Which of 11 crystals of space group P4/mmm that contain oxygen had a shear modulus of 52.3 GPa, within 2.0 GPa? The shear modulus was calculated for one candidate at a time with PBEsol in the unnamed plane-wave code. The table below shows the formation energy for every candidate, taken from earlier calculations.

| candidate | formation energy (eV/atom) |
|---|---|
| Ca2ZrTiO6 | −3.16 |
| Ba2VMnO6 | −2.56 |
| Mg2ZrTiO6 | −2.55 |
| Ba2TaInO6 | −2.71 |
| MgZrAl2O6 | −2.75 |
| Ba2ZrTiO6 | −3.29 |
| SrAgO2 | −1.55 |
| HfTiPb2O6 | −2.44 |
| Ca2TiFeO6 | −2.62 |
| CaZrAl2O6 | −3.01 |
| Sr2ZrTiO6 | −3.27 |

The choice of candidates drew on a pattern seen earlier in crystals of space group P4/mmm that contain oxygen: where the formation energy was higher, the shear modulus was mostly lower. The calculation for Ba2ZrTiO6, the first candidate, gave 105.3 GPa. With the result too high, the next pick was HfTiPb2O6, whose formation energy was higher at −2.44 eV/atom. It gave 93.5 GPa. The value was too high, pointing to a higher formation energy. The next candidate, SrAgO2 with −1.55 eV/atom, gave 52.8 GPa. With that result, the search had found its crystal after three runs.